## Biaxial strain in the plane normal to [111] needed for a given volume per atom in ZnTe (zinc blende)

Question: at which biaxial strain in the plane normal to [111] does the volume per atom of ZnTe (zinc blende) reach 29.07 Å³, within 0.05 Å³? Calculations with PBE in the unnamed plane-wave code answer it. Runs are possible only at the following settings: -1, -0.67, 0 and +1.35 %.

First run: 0 %, giving 29.49 Å³. The result so far is too high. As stretching a crystal usually gives it more volume, the search moves to −1 %, which yields 29.07 Å³. The result is close enough to 29.07 Å³, and the search is complete after two runs.